Selecting among crystals of space group Pmm2 that contain selenium by shear modulus

Among 9 crystals of space group Pmm2 that contain selenium, we look for one with a shear modulus of 17.7 GPa, to within 0.4 GPa. Candidates are calculated one after another with SevenNet-l3i5 in SevenNet.

From earlier calculations, the candidates have the following mean nearest-neighbour distances:

```
candidate     mean nearest-neighbour distance (Å)
ZnHgTeSe                                    2.618
Zn2Cd2TeSe3                                 2.572
MgZnTeSe                                    2.592
Zn2Be2TeSe3                                 2.355
ZnBe2CdTeSe3                                2.391
ZnCdTeSe                                    2.610
MnBeSeS                                     2.267
Mg2Cd2TeSe3                                 2.654
BeCdSeS                                     2.305
```

Earlier results for crystals of space group Pmm2 that contain selenium show that those with a larger mean nearest-neighbour distance mostly have a lower shear modulus. This guides the choice of the next candidate.

For the first candidate, Zn2Be2TeSe3, the result is 28.6 GPa.

This is too high, so the next candidate has a larger mean nearest-neighbour distance: Mg2Cd2TeSe3, at 2.654 Å. It gives 14.8 GPa.

A straight line through the last two points reaches the target at a mean nearest-neighbour distance near 2.591 Å. Closest among the rest is MgZnTeSe, with 2.592 Å, giving 17.6 GPa.

This is the crystal sought. It was found after three runs.